For NaLiBrCl (R3m), I want the strain along [0001] under uniaxial stress that puts the minimum direct gap at 4.66 eV, within 0.01 eV. The runs use PBE in SIESTA. Runs were possible only at -2.25, -1.5, -0.75 and 0 %, so the answer is limited to these settings.

The first run, at 0 %, gives 4.54 eV.

The first run uses the setting at one end of the range and gives a value that is too low. Only settings on one side remain, so −0.75 % comes next. It gives 4.58 eV.

A straight line through the last two runs reaches the target at about −2.25 %. The nearest available setting is −2.25 %, which gives 4.66 eV.

This is within the tolerance, so I stopped after three runs.

I collect the runs from this section in the following table, in chronological order.

| strain (%) | minimum direct gap (eV) |
|---|---|
| 0 | 4.54 |
| −0.75 | 4.58 |
| −2.25 | 4.66 |